The task is to find, among 14 crystals that contain gadolinium, a crystal whose volume per atom is 18.9 Å³, within 0.5 Å³. Each candidate is calculated in turn with PBE+U as implemented in VASP.

The table below lists the known mean atomic mass of every candidate.

```
candidate     structure  mean atomic mass (u)
Gd2Ga3Ge4          Cmce                 90.47
Gd9W4Sb        P6_3/mmc                162.31
GdErV2Mn2          C2/m                 89.38
Gd3Pt7B2           R-3m                154.91
SmGd2Fe6Ni3        R-3m                 81.33
Gd2Fe3Cu9Sb7        P-6                 90.77
Gd2Fe3Si6          Cmmm                 59.14
CsGdMo2O8          Pccm                 50.84
Gd6Cu16Ge7        Fm-3m                 85.13
Gd5Zn3Au9Si4        P-6                136.55
Gd2Zn3Fe14C2       C2/m                 62.69
GdRu2SiC           Cmcm                 79.90
Gd3SiGe            Cmmm                114.49
BaGdCl5            C2/c                 67.40
```

For crystals that contain gadolinium, earlier results indicate that the volume per atom is mostly larger when the mean atomic mass is higher. The search makes use of this.

Starting with SmGd2Fe6Ni3, we obtain a volume per atom of 15.5 Å³. Since the result is too low, the next candidate should have a higher mean atomic mass. We choose Gd3SiGe, with 114.49 u, and obtain 25.0 Å³. The last two results define a straight line that reaches the target at a mean atomic mass of about 93.20 u. The nearest candidate still available is Gd2Fe3Cu9Sb7, with 90.77 u, and its result is 18.1 Å³. The search ends here without a match for the target of 18.9 Å³. The results obtained so far, read alongside the guiding rule, indicate that the wanted crystal should have a mean atomic mass between 90.77 u and 114.49 u. No candidate that remains untried has a mean atomic mass in this interval. Of the crystals computed, Gd2Fe3Cu9Sb7 came closest, with a value of 18.1 Å³.